### Matching a wanted band gap with one of the crystals that contain germanium

Which of 9 crystals that contain germanium has a band gap of 0.729 eV, within 0.100 eV? We calculate the band gap for one candidate at a time, with optB88-vdW in SIESTA 5.4.2. Each candidate's formation energy is known from earlier calculations and is shown below.

| candidate | structure | formation energy (eV/atom) |
|---|---|---|
| GeICl | Pnma | −1.075 |
| Sc2Ge2Te5 | P-3m1 | −0.754 |
| Ti3Si4Ge2 | C222 | −0.386 |
| Si3Ge | Fmm2 | 0.130 |
| GeSb2S4 | R3m | −0.416 |
| Ge2BiSb3Te8 | C222 | −0.003 |
| TiNiGePb | Pmn2_1 | −0.178 |
| Ge2Sb4Te5Se3 | R3m | −0.038 |
| Sr2SiGeN4 | I-4 | −1.197 |

Earlier results show a rule for crystals that contain germanium: if the formation energy is higher, the band gap is mostly smaller. The choice follows this rule.

Candidate one is GeICl, and its band gap is 2.443 eV. The result is above the target, so we move to a higher formation energy. The crystal GeSb2S4, at −0.416 eV/atom, gives 0.251 eV. Too low. We pick a crystal with a lower formation energy, Sc2Ge2Te5 (−0.754 eV/atom), and get 0.690 eV. This crystal meets the target within the tolerance, and the search ends after three runs.